Which share of Sb replaced by As gives AlGa2InSb4 (Cm) a lattice parameter a of 14.46 Å? The tolerance is 0.05 Å. Runs with r2SCAN in VASP 6.6.1 settle this. Only the settings 0, 25, 50, 75 and 100 % are available for runs.

A first calculation at 0 % yields 14.65 Å. The opening run used the extreme setting at one end. Its value lay above the target. The remaining candidates all lie on one side of it. Of these, 50 % comes next. It yields 14.10 Å. A linear estimate from the last two runs puts the target near 17 %. The run is made at 25 %, the closest setting. The result is 14.43 Å. The tolerance is met. The search is complete after three runs.